At what share of Sn replaced by Ge does the volume per atom of Si5Sn3 (Cm) reach 21.6 Å³, within 0.2 Å³? Calculations with PBE in VASP are used to answer this. Calculations are available only at 0, 33.3, 66.7, 83.3 and 100 %.

A first calculation at 66.7 % gives 23.0 Å³. The value is above the target. Since a single run gives no direction, a second run follows at 83.3 %, with 22.3 Å³. A straight line through the two latest runs meets the target at roughly 100 %. The next run is therefore at 100 %, the nearest available setting, giving 21.7 Å³. This meets the target of 21.6 Å³ within the tolerance, and no further runs are needed.